# HfSi2GeO8 (I-4m2): search over biaxial strain in the (001) plane for a target band gap

Using PBE0@PBE in GPAW, I vary the biaxial strain in the (001) plane until the band gap of HfSi2GeO8 (I-4m2) is 3.702 eV to within 0.020 eV. The crystal structures had been relaxed with PBE before these calculations. For this, I am restricted to runs at -1.6, -0.8, 0, +0.8 and +1.6 %.

Run 1 at 0 %: 3.621 eV.

Too low. With a single point I cannot tell the direction, so I tried -0.8 % as well and got 3.701 eV.

That matches 3.702 eV within tolerance. Done.